The target was a bulk modulus of 157 GPa, within 5 GPa, among 11 crystals that contain tin. Each candidate was calculated separately with SevenNet-l3i5 in SevenNet 0.13.0. Values of the volume per atom, taken from earlier calculations, were available for all candidates and are listed below.

```
candidate,volume per atom (Å³)
Si2GeSnO8 (Cmm2),9.485
InW6Sn (Pm-3),17.044
GeSn4C3 (P-43m),19.007
HfWGeSnO8 (Imm2),11.862
Ba3Ru2SnO9 (Cmmm),13.892
Nb6InSn (P-4m2),19.019
Zr10AlSi6Sn (P-31m),18.940
CeSnO4 (I4_1/amd),15.473
RbSnF3 (cubic perovskite),21.292
SnPbSeO2 (P4/mmm),18.849
Ba3ZrSn2O9 (P4/mmm),14.930
```

For crystals that contain tin, earlier results showed that the bulk modulus was mostly lower where the volume per atom was larger. The search made use of this.

The first candidate, CeSnO4, gave a bulk modulus of 131 GPa.

The result fell short of the target, and Ba3Ru2SnO9, whose volume per atom was 13.892 Å³, was chosen for its smaller volume per atom. It gave 154 GPa.

This crystal was the one sought, and no further candidates were examined.